Target density of CuAuSn2 (Pnnm): scan over biaxial strain in the (100) plane

We searched for the biaxial strain in the (100) plane that brought the density of CuAuSn2 (Pnnm) to 9.60 g/cm³, within 0.04 g/cm³, using PBE calculations in VASP 6.6.1. Runs were limited to -1.5, 0, +1.5 and +3 %, and the answer was sought among these settings only.

A first run was made at 0 %. It gave 9.54 g/cm³.

The value at that point was too low. Since stretching a crystal usually lowers its density, the next run used −1.5 %, which gave 9.72 g/cm³.

The target of 9.60 g/cm³ lay between the results for −1.5 % and 0 %, but neither came within the tolerance. The closest was 0 %, with 9.54 g/cm³. A straight line between the two results reached the target at about −0.5 %.